This section searches 9 crystals of space group P3m1 that contain carbon for a basal-plane phonon-limited resistivity at 300 K of 15.1 μΩ cm within 0.7 μΩ cm, calculating one candidate after another with PBEsol in the unnamed code.

The Drude plasma energy of each candidate is known from earlier calculations and is listed below.

<table>
<tr><th>candidate</th><th>Drude plasma energy (eV)</th></tr>
<tr><td>HfTi2CN2</td><td>5.96</td></tr>
<tr><td>TaV2CN2</td><td>3.53</td></tr>
<tr><td>TiTaCN</td><td>4.07</td></tr>
<tr><td>Hf2TiCN2</td><td>6.17</td></tr>
<tr><td>HfTaCN</td><td>3.88</td></tr>
<tr><td>ZrTaCN</td><td>4.12</td></tr>
<tr><td>Ta2VCN2</td><td>3.69</td></tr>
<tr><td>NbVBC</td><td>6.00</td></tr>
<tr><td>WMoC</td><td>6.76</td></tr>
</table>

In earlier results for crystals of space group P3m1 that contain carbon, the basal-plane phonon-limited resistivity at 300 K mostly falls as the Drude plasma energy rises: a higher Drude plasma energy goes with a lower basal-plane phonon-limited resistivity at 300 K. The candidates are chosen accordingly. TiTaCN is calculated first. Its basal-plane phonon-limited resistivity at 300 K is 31.0 μΩ cm. The value is above the target, which calls for a higher Drude plasma energy. WMoC, at 6.76 eV, gives 14.7 μΩ cm. This crystal is the one sought, and the search ends after two runs.